We search 12 crystals of space group P6/mmm for one with a longitudinal speed of sound of 2.99 km/s, within 0.30 km/s, computing candidates one by one with PET-OMAD-S in UPET.

The table below lists the mean atomic mass of each candidate, which is already known.

```
candidate  mean atomic mass (u)
SrIn2                     105.8
YB2                        36.8
WMoO6                      47.0
SrGa2Au3                  136.3
CaZn5                      61.2
WO3                        58.0
WSe3                      105.2
WS3                        70.0
InAg                      111.3
AlB2                       16.2
SrGa2                      75.7
TiNbB4                     30.7
```

For crystals of space group P6/mmm, earlier results mostly pair a higher mean atomic mass with a lower longitudinal speed of sound. Candidates are picked with this in mind.

A first run on TiNbB4 yields 9.63 km/s. The value lies above the target. Next is SrGa2Au3, whose mean atomic mass of 136.3 u is higher, and it gives 3.26 km/s. With this result, the crystal that was looked for is found after two runs.